Picking out one of the films with (111) faces with a given surface energy

Among 11 films with (111) faces, which one has a surface energy of 3.439 J/m², within 0.100 J/m²? We calculate the surface energy one candidate at a time with PBEsol in the unnamed code.

Here is the mean nearest-neighbour distance for each candidate, taken from earlier calculations:

| candidate | crystal structure | film | mean nearest-neighbour distance (Å) |
|---|---|---|---|
| AuSn2(111) | fluorite | 15.4 Å | 2.866 |
| ThTl3(111) | Cu3Au type | 8.2 Å | 3.248 |
| Ti3Au(111) | Cu3Au type | 13.9 Å | 2.818 |
| Cu3Au(111) | Cu3Au type | 6.4 Å | 2.575 |
| W(111) | bcc | 10.0 Å | 2.589 |
| Cs2SnI6(111) | Fm-3m | 6.7 Å | 3.093 |
| AlFe3(111) | Cu3Au type | 10.4 Å | 2.485 |
| MnPt3(111) | Cu3Au type | 6.7 Å | 2.711 |
| Ru(111) | fcc | 6.5 Å | 2.603 |
| NaPb3(111) | Cu3Au type | 14.0 Å | 3.350 |
| Mo(111) | bcc | 6.3 Å | 2.593 |

We lean on earlier results for films with (111) faces here, which show that those with a larger mean nearest-neighbour distance mostly have a lower surface energy.

Beginning with W(111), we get a surface energy of 3.850 J/m². The result is too high, so a crystal with a larger mean nearest-neighbour distance comes next: MnPt3(111), with a mean nearest-neighbour distance of 2.711 Å. It gives 2.042 J/m². Drawing a straight line through the last two points, the target should sit near a mean nearest-neighbour distance of 2.617 Å. The closest remaining candidate is Ru(111), at 2.603 Å, which gives 2.674 J/m². Since that is too low, Mo(111), with a smaller mean nearest-neighbour distance of 2.593 Å, is next. Result: 3.497 J/m². That settles it: this crystal is the one we were looking for.